Calculations with HSEsol in VASP 6.6.1 were made, one candidate at a time, to find which of 10 crystals of three elements reached a minimum direct gap of 8.197 eV, within 0.300 eV. The crystal structures had been relaxed with r2SCAN before these calculations were made. For all candidates, the mean atomic mass had already been established. It is listed below.

```
candidate         structure  mean atomic mass (u)
Ag3PTe4               I-42m                   108
TiGeO4               P2_1/c                    31
Pb2TeSe              P4/mmm                   155
V2CdO6                Fm-3m                    34
Mg3Hg2Te5             I-4m2                   111
Na3AlF6               Fm-3m                    21
AgInTe2               I-42d                   119
LaTaO4                P-4m2                    64
HfSnO4                 Cmmm                    60
RbZnF3     cubic perovskite                    42
```

For crystals of three elements, a higher mean atomic mass had mostly coincided with a smaller minimum direct gap in earlier results, so candidates were selected with this in mind. Starting with TiGeO4, the minimum direct gap was found to be 3.078 eV. The value fell short of the target, and Na3AlF6, whose mean atomic mass of 21 u was lower, was calculated next. It gave 8.303 eV. This crystal met the target within the tolerance, which concluded the search after two runs.